VASP calculations with rev-vdW-DF2 guide the search. The target is a density of 6.519 g/cm³ for TaW2SnS8 (P3m1), within 0.005 g/cm³. We vary the strain along [11-20] under uniaxial stress. Only a fixed set of settings is available: 0, +1, +2 and +3 %.

We begin with 0 %. This gives 6.627 g/cm³.
Our current result is too high. Because stretching a crystal usually lowers its density, we choose +1 % next. That run gives 6.589 g/cm³.
The last two runs give a linear estimate of about +2.8 %. We choose +3 %, the closest setting, and find 6.517 g/cm³.
This lies within the tolerance of the target, so the search ends.